The search varies the share of Bi replaced by Sb until the volume per atom of NiBi (NiAs type) matches 16.98 Å³ within 0.07 Å³, using PBEsol in VASP 6.6.1. Only the settings 0, 16.7, 50, 83.3 and 100 % are available for this search.

At 16.7 %, the first calculation gives 18.52 Å³. The result lies above the target. A second run at 50 % shows the direction and gives 17.85 Å³. A linear estimate from the last two runs puts the target near 93 %. The run at 100 %, the closest setting available, gives 16.83 Å³. Since the results at 50 % and 100 % bracket the target, the search continues at 83.3 %, between the two. This gives 17.19 Å³. The settings 83.3 % and 100 % are neighbours, and the target of 16.98 Å³ lies between their results, but neither result falls within the tolerance. The closest is 100 %, with 16.83 Å³. A straight line between the two results reaches the target at about 93 %.